One candidate at a time, the elastic constant C11 of 11 crystals that contain gallium is calculated with PET-MAD-S 1.6 in UPET until one comes to 97.0 GPa within 8.0 GPa.

Below is the mean nearest-neighbour distance of each candidate, taken from earlier calculations.

| candidate | structure | mean nearest-neighbour distance (Å) |
|---|---|---|
| GaAuTeSe | P3m1 | 2.504 |
| Ga6SbAs5 | P31m | 2.472 |
| BaGaAgF6 | P312 | 2.040 |
| GaInS3 | R-3 | 2.438 |
| Ga3SbN4 | P3m1 | 1.971 |
| Al4GaN5 | I-4 | 1.897 |
| NbGa2 | P6/mmm | 2.639 |
| LaGaPt | P-62m | 2.857 |
| GaIn2As2P | I-4m2 | 2.521 |
| Ga2InP3 | I-4m2 | 2.402 |
| LiGaSe2 | I-42d | 2.450 |

In crystals that contain gallium, as earlier results show, a lower elastic constant C11 mostly accompanies a larger mean nearest-neighbour distance. The search uses this as a guide.

First comes Ga3SbN4. Its elastic constant C11 is 273.9 GPa. As the value is above the target, GaIn2As2P is chosen next for its larger mean nearest-neighbour distance of 2.521 Å. It yields 107.3 GPa. Above target. Next is NbGa2, whose mean nearest-neighbour distance is larger, at 2.639 Å. It returns 124.5 GPa. Contrary to the rule of thumb, the result for NbGa2 moves away from the target, so the mean nearest-neighbour distance is only a rough guide. The search continues. As the value is above the target, LaGaPt is chosen next for its larger mean nearest-neighbour distance of 2.857 Å. It yields 100.3 GPa. The search ends with this crystal, which meets the target after four runs.